# Finding the biaxial strain in the (100) plane that gives GeSnTeSe (Pmc2_1) a set minimum direct gap

VASP calculations with HSE03 guide the search. The target is a minimum direct gap of 0.80 eV for GeSnTeSe (Pmc2_1), within 0.01 eV. We vary the biaxial strain in the (100) plane. All structures are first relaxed with r2SCAN+rVV10. Only then do we compute the values. Our data set gives results at -2, -1, 0, +1 and +2 % only.

The search starts at 0 %, with a result of 0.91 eV. Too high. To find the direction we need a second point. At -1 % the result is 0.86 eV.

A straight line through the last two runs reaches the target at about -2.2 %. The nearest available setting is -2 %. It gives 0.80 eV. That is close enough to 0.80 eV, and we stop here after three runs.